Which crystal has a density of states near the Fermi level of 0.755 states/eV per atom, within 0.030 states/eV per atom? There are 9 crystals that contain lithium to choose from. We calculate the density of states near the Fermi level for one at a time, with RPBE in GPAW. All structures were first relaxed. This was done with PBEsol.

The table lists the known mean atomic mass of each candidate.

```
candidate  structure  mean atomic mass (u)
LiPt4Bi2P     P4/mmm                154.52
Li2ZnPt       P4/mmm                 68.59
Li3Ag3AsP       P3m1                 56.29
LiCo4Bi2P     P4/mmm                 86.45
Li3Ag       P6_3/mmc                 32.17
LiAg2H6         P321                 25.41
Li6BiN         P-6m2                 33.08
LiFeAgTe2       C2/m                 85.17
LiB2C4          Amm2                 10.94
```

What do earlier results tell us? For crystals that contain lithium, the density of states near the Fermi level is mostly higher when the mean atomic mass is higher. We pick candidates with this in mind.

1. We start with LiCo4Bi2P. The result is 1.079 states/eV per atom.
2. This is too high. So we pick a crystal with a lower mean atomic mass: Li3Ag3AsP, with 56.29 u. It gives 0.041 states/eV per atom.
3. A straight line through the last two results puts the target at a mean atomic mass of about 77.04 u. Of the crystals left, LiFeAgTe2 comes nearest, with 85.17 u. It gives 0.734 states/eV per atom.

This is the crystal sought. We found it after three runs.